## Biaxial strain in the (0001) plane as a control on the volume per atom of Li2NbBiO6 (R3)

The aim here is to find the biaxial strain in the (0001) plane at which Li2NbBiO6 (R3) attains a volume per atom of 12.7 Å³, to within 0.1 Å³. The volume per atom is computed with MACE-MPA-0 in MACE. It should be kept in mind that the calculations were restricted to 0, +1.5, +3 and +4.5 %.

The first run, at 0 %, gives 12.4 Å³. The current value is too low, and the physics offers a clear guide here: stretching a crystal usually gives it more volume. Following this, the search turns to +1.5 %, where the value is 12.7 Å³. That result is close enough to the target, so no further runs are needed. In total the search took two runs.